## Tuning the pressure of KF (rock salt) through the volume per atom

The aim of this part of the work was to locate the volume per atom for which the pressure of KF (rock salt) equals 0.8 GPa within a tolerance of 0.1 GPa. The calculations were carried out with r2SCAN+D4 in the unnamed code. Since runs are possible only at 18.298, 18.671, 19.044, 19.109 and 19.418 Å³, the answer is restricted to these values.

Starting at 18.671 Å³, we obtain 0.0 GPa.

It is known that a smaller volume means a higher pressure. As the current result was too low, this pointed to 18.298 Å³ as the next setting, and the run there gave 0.8 GPa. The result is thus within the tolerance, and the search concluded after two runs in total.